The search looks for the biaxial strain in the (001) plane that brings the volume per atom of NiPtSiGe (Pm) to 14.428 Å³ within 0.030 Å³, using PBE calculations in VASP. Runs are possible only at -2.4, -1.2, 0, +1.2 and +2.4 %.

A first run at 0 % yields 14.587 Å³. It is known that stretching a crystal usually gives it more volume. As the value so far is too high, -1.2 % is chosen next and yields 14.429 Å³. With this result inside the tolerance, the search for 14.428 Å³ is complete.